At which share of Ni replaced by Pt does the lattice parameter b of Al3Ni2Ru (Cmmm) come to 3.0835 Å, within 0.0100 Å? I used PBEsol calculations in VASP to find out. I can only run the calculation at the following settings: 0, 25, 50, 75 and 100 %.

My first run was at 25 %, and the result is 3.0506 Å. This is below the target. To learn which way to go, I made a second run at 0 % and obtained 3.0124 Å. Taking the last two runs and joining them by a straight line gives about 47 % for the target. Running 50 %, the closest available, gives 3.1057 Å. The search ends here without a match. 25 % and 50 % are neighbours among the available settings, and 3.0835 Å lies between their results. Neither result is within the tolerance. Of the two, 50 % comes closest with 3.1057 Å. A linear interpolation places the target at about 40 %.